We seek the biaxial strain in the (010) plane at which NbMo3N4 (C2/m) has a strain normal to the plane of -0.7 %, to within 0.1 %. The strain normal to the plane is calculated with PBE using the unnamed plane-wave code. Consider only -1, -0.5, +0.5 and +1 %, since runs at any other setting are not possible here.

Start with +0.5 %. The result is -0.4 %. The current result is too high. It is known that a crystal that is stretched in a plane usually gets thinner across it. The search therefore moves to +1 %, which gives -0.7 %. This meets the target of -0.7 % within the tolerance. The search ends after two runs.